For Rh5B4 (P6_3/mmc), the pressure is sought at which the volume per atom comes to 10.680 Å³ (within 0.010 Å³). The runs use PET-OMat-S in UPET. Runs are possible only at the following settings: 0, 2, 4 and 6 GPa.

Starting at 0 GPa, the result is 10.924 Å³. The result so far is too high. As pressure lowers the volume per atom, the search moves to 2 GPa, which yields 10.837 Å³. By a straight line through the last two points, the target lies at about 5.6 GPa. 6 GPa is nearest and gives 10.675 Å³. That is within the tolerance. The search stops here, after three runs.